I look for an effective electron mass of 0.422 mₑ, within 0.030 mₑ, among 8 crystals that contain calcium. The calculations are done with mTASK in VASP 6.6.1, one crystal at a time. For the structures I relied on a prior relaxation with r2SCAN, a separate method from the one behind these numbers. For each candidate the minimum direct gap is already available from earlier calculations. I list them here.

```json
[
  {"candidate": "CaMg2AsN", "structure": "P4/mmm", "minimum direct gap (eV)": 1.44},
  {"candidate": "CaMg2PN", "structure": "P4/mmm", "minimum direct gap (eV)": 1.72},
  {"candidate": "CaMg2SbN", "structure": "P4/mmm", "minimum direct gap (eV)": 1.25},
  {"candidate": "Ca2TaAlO6", "structure": "Fm-3m", "minimum direct gap (eV)": 4.93},
  {"candidate": "Ca2HgC3N6", "structure": "C2/m", "minimum direct gap (eV)": 2.43},
  {"candidate": "Ca2CdSe2F2", "structure": "P-4m2", "minimum direct gap (eV)": 3.82},
  {"candidate": "CaMg2BiN", "structure": "P4/mmm", "minimum direct gap (eV)": 0.87},
  {"candidate": "SrCaZr2O6", "structure": "P4/mmm", "minimum direct gap (eV)": 4.96}
]
```

Among crystals that contain calcium, a larger minimum direct gap has mostly gone with a larger effective electron mass in earlier results, so I let that steer the search. I start with SrCaZr2O6, whose effective electron mass comes out at 0.539 mₑ. Since the value lies above the target, I choose a crystal with a smaller minimum direct gap. This is Ca2CdSe2F2 (3.82 eV), which gives 0.409 mₑ. The result lies within the tolerance of the target, which makes this the crystal I wanted.